Search for the pressure that gives TiCrCN (Cm) a target volume per atom

At which pressure does TiCrCN (Cm) have a volume per atom of 9.12 Å³? A deviation of up to 0.01 Å³ is accepted. The search uses CHGNet 0.3.0 calculations run in the chgnet package. Only the settings 0, 1.5, 3 and 4.5 GPa are available for runs.

A first run at 0 GPa gives 9.18 Å³.

Status: the value is too high. Known relation: pressure lowers the volume per atom. Next setting: 3 GPa. Result: 9.07 Å³.

By a straight line through the last two points, the target lies near 1.6 GPa. 1.5 GPa is the nearest setting available. It yields 9.12 Å³.

This lies within the tolerance. The search ends after three runs.

Below, the runs are listed in the order in which they were carried out.

```
pressure (GPa),volume per atom (Å³)
0,9.18
3,9.07
1.5,9.12
```